A target density among crystals of space group P-62m

Target: a density of 7.024 g/cm³, within 0.300 g/cm³, among 10 crystals of space group P-62m. Candidates were calculated one by one with PBEsol in VASP.

Each candidate's mean atomic mass, already known, is given below.

| candidate | mean atomic mass (u) |
|---|---|
| VFeB | 39 |
| Cr3Ag2TeS6 | 58 |
| HfRhSn | 133 |
| Y3CoO6 | 42 |
| MgBe9Ga2 | 20 |
| Ca3Hg3As2P | 100 |
| SmCdPd | 123 |
| Ta2NbC3 | 82 |
| Mg5Pb | 55 |
| CaHgSb | 121 |

Going by earlier results for crystals of space group P-62m, candidates with a higher mean atomic mass should mostly have a higher density, so the choice is made on that basis.

1. The search starts with Mg5Pb, giving 3.887 g/cm³.
2. That is too low, so next is a crystal with a higher mean atomic mass: Ca3Hg3As2P, at 100 u. It gives 7.250 g/cm³.

So this is the one, and the search is complete after two runs.